This search looked for the biaxial strain in the (001) plane that brought the density of ZrHfNb2N4 (Pmm2) to 9.525 g/cm³, within 0.030 g/cm³, using PBEsol calculations in VASP 6.6.1. Only -2, -1, 0, +1 and +2 % were available as settings for the runs.

The first run, at 0 %, gave 9.674 g/cm³. At this point the result was too high. It is known that stretching a crystal usually lowers its density, so the search moved to +1 %. This gave 9.541 g/cm³. Since this lay within the tolerance, the search was complete.